A search among crystals of space group P4_2 for a specified formation energy

This brief records a search among 8 crystals of space group P4_2 for a formation energy of -0.53 eV/atom (tolerance 0.03 eV/atom). Each candidate is calculated in turn with VASP at the PBE level.

The table below lists the volume per atom of each candidate, taken from previous calculations.

| candidate | volume per atom (Å³) |
|---|---|
| TbMn2Ir2B4 | 11.68 |
| LaMn2Os2B4 | 12.11 |
| Pd2IN | 21.89 |
| Pt2NCl | 21.00 |
| Pd2NCl | 19.85 |
| Pd2BrN | 20.71 |
| Cu2NCl | 16.87 |
| Ni2NCl | 14.55 |

In earlier results for crystals of space group P4_2, the volume per atom and the formation energy mostly rise together, so that a larger volume per atom tends to accompany a higher formation energy. This informs the choice of candidate. The first candidate is Pt2NCl, with a formation energy of 0.38 eV/atom. Since the value exceeds the target, the next candidate has a smaller volume per atom. This is TbMn2Ir2B4 (11.68 Å³), which yields -0.54 eV/atom. This candidate satisfies the target within the tolerance, which completes the search after two runs.